At which biaxial strain in the (110) plane does the density of Ti2N (rutile) reach 4.76 g/cm³, within 0.01 g/cm³? This is determined here through r2SCAN calculations in VASP. The admissible settings are limited to -1.2, 0, +1.2 and +2.4 %.

The run at 0 % returns 4.93 g/cm³. At this stage the result is too high. It is known that stretching a crystal usually lowers its density. The search therefore moves to +1.2 %, where the value is 4.84 g/cm³. The straight line through the previous two results meets the target at about +2.3 %. Taking the nearest available setting, +2.4 %, the value obtained is 4.76 g/cm³. The value is sufficiently close to the target of 4.76 g/cm³, and the search is complete after three runs.